Identifying a crystal with a set minimum direct gap among crystals of three elements

Among 12 crystals of three elements, we search for one with a minimum direct gap of 2.08 eV within 0.20 eV. Candidates are computed one by one using r2SCAN in VASP. Prior to these calculations, the geometries were relaxed using LDA.

For every candidate, mean atomic mass is known in advance:

```
candidate  structure  mean atomic mass (u)
SiGeO4            C2                  27.5
CsGaF4         I-4m2                  46.4
Cd2SeS        Pmn2_1                  84.0
SnC3O8          C2/m                  23.6
Li2SO3            Cc                  15.7
MgSiO3          Pnma                  20.1
PbGeO3            Cm                  65.6
LiBrF         I4/mmm                  35.3
NaLuS2          R-3m                  65.5
InAlN2         I-42d                  42.5
Ga3PN2          Imm2                  44.7
GaIn7As8          Pm                  92.1
```

The choice of candidates relies on a trend from earlier results for crystals of three elements: a higher mean atomic mass mostly goes with a smaller minimum direct gap.

Starting with Ga3PN2 yields 0.67 eV. Since the value is too low, SiGeO4 is tried next, having a lower mean atomic mass of 27.5 u. It yields 5.01 eV. Linear estimation from the latest pair suggests a mean atomic mass near 39.1 u, so InAlN2 (42.5 u) is next, yielding 1.99 eV. The result matches the target of 2.08 eV, so this crystal is the one sought.